Searching crystals that contain nickel for a given maximum zone-centre phonon frequency without LO shift

Which of 16 crystals that contain nickel has a maximum zone-centre phonon frequency without LO shift of 199.27 cm⁻¹, within 10.00 cm⁻¹? To answer this, the candidates are calculated one at a time with PBE in the unnamed code.

The mean atomic mass is already known for all candidates. It is given in the table below.

```
candidate,structure,mean atomic mass (u)
Ni2Pt,I4/mmm,104.2
Ni2Pd,P-3m1,74.6
MgNi3O4,Pm-3n,33.0
HfTiNi2Sn2,Pmn2_1,96.9
NiPdSiGe,Pmn2_1,66.5
Ti2GaNi2P,R3m,52.3
Co2NiRu3,P4/mmm,80.0
LaNi2Si2,I4/mmm,62.5
CoNiF4,Cmmm,32.3
AlNiCu2,F-43m,53.2
TiAlNi,P3m1,44.5
NiRuSi2,P2_1,54.0
NiPd,C2/m,82.6
NiAgO2,P6_3/mmc,49.6
In2Ni3Bi2,C2/m,117.7
YNi2Ge2,I4/mmm,70.3
```

For crystals that contain nickel, a higher mean atomic mass mostly goes with a lower maximum zone-centre phonon frequency without LO shift. The search uses this as a guide.

1. The search starts with AlNiCu2. It gives 296.86 cm⁻¹.
2. Since this is too high, Ni2Pd is chosen next. Its mean atomic mass, 74.6 u, is higher. It gives 256.55 cm⁻¹.
3. A linear estimate from the last two results places the target near a mean atomic mass of 105.0 u. The closest remaining candidate is Ni2Pt (104.2 u). It gives 245.87 cm⁻¹.
4. The result is too high. The next candidate is In2Ni3Bi2, with a higher mean atomic mass of 117.7 u. It gives 200.69 cm⁻¹.

The value is close enough to 199.27 cm⁻¹. This crystal is therefore the answer.